I looked for the strain along [110] under uniaxial stress that gives GaAlP2 (P-4m2) a band gap of 2.165 eV, allowing 0.010 eV either way. The calculations use HSE06@PBE in GPAW. I used structures relaxed with PBE as input for these calculations. The available runs cover -2.25, -1.5, -0.75 and 0 % and nothing in between.

At -0.75 % the result is 2.236 eV.
The result lies above the target. I do not yet know which way to go, so I try -2.25 %, which gives 2.083 eV.
From a straight line through the last two runs I expect the target near -1.45 %, so I go to -1.5 %, the closest available. The result is 2.162 eV.
That is within the tolerance, so I ended the search here after three runs.